Matching a set Debye temperature for MgB2 (P6/mmm) by varying the share of Mg replaced by Ti

The Debye temperature of MgB2 (P6/mmm) is calculated at several values of share of Mg replaced by Ti with PBEsol in Quantum ESPRESSO 7.5, until it reaches 1148.76 K to within 9.00 K. Results can only be obtained for 0, 25, 50, 75 and 100 %.

The initial calculation, at 100 %, returns 1235.41 K.

With the first result too high at an end of the range, only one side of the settings was left to try. Setting 50 % came next and yielded 1151.29 K. As this is within the tolerance around the target, the search ends.